**A wanted surface energy and where to find it among films with (10-10) faces that contain tin**

Among 8 films with (10-10) faces that contain tin, we look for one whose surface energy equals 1.1 J/m² to within 0.1 J/m². The surface energy is calculated with LDA in VASP, one candidate after another.

The table below gives the mean nearest-neighbour distance of every candidate, taken from earlier calculations.

| candidate | crystal structure | film | mean nearest-neighbour distance (Å) |
|---|---|---|---|
| MgSn2Br6(10-10) | P-31m | 6.1 Å | 2.666 |
| Mg2Sn(10-10) | P-62m | 19.4 Å | 3.047 |
| LiCu2Sn(10-10) | P6_3/mmc | 7.3 Å | 2.430 |
| AgAuSn2(10-10) | P-3m1 | 7.4 Å | 2.733 |
| LiAuSn2(10-10) | P-3m1 | 14.9 Å | 2.650 |
| CoSn(10-10) | P6/mmm | 10.5 Å | 2.516 |
| CuSn(10-10) | NiAs type | 10.6 Å | 2.538 |
| CuPtSn2(10-10) | P-3m1 | 10.6 Å | 2.612 |

Earlier results for films with (10-10) faces that contain tin show that those with a larger mean nearest-neighbour distance mostly have a lower surface energy, and this guides our choice among the candidates.

We start with AgAuSn2(10-10), whose surface energy comes out as 0.8 J/m².

As the last result is too low, we pick CuPtSn2(10-10), whose mean nearest-neighbour distance of 2.612 Å is smaller, and find 1.1 J/m².

Since this is within the tolerance of the target, this crystal is the one we were looking for.